I looked for the biaxial strain in the (010) plane at which the volume per atom of Zn3CdTe2S2 (Cmm2) comes to 25.010 Å³, within 0.060 Å³, using PBEsol in VASP 6.6.1. Runs are possible only at -2, -1, 0, +1 and +2 %.

The first run, at -1 %, gives 24.449 Å³.
The value so far is too low. Since stretching a crystal usually gives it more volume, the next run was 0 %, which gave 24.744 Å³.
A linear estimate through the last two runs gives about +0.9 %. +1 % is the nearest setting there, with 25.047 Å³.
The result is within the tolerance. The search is finished after three runs.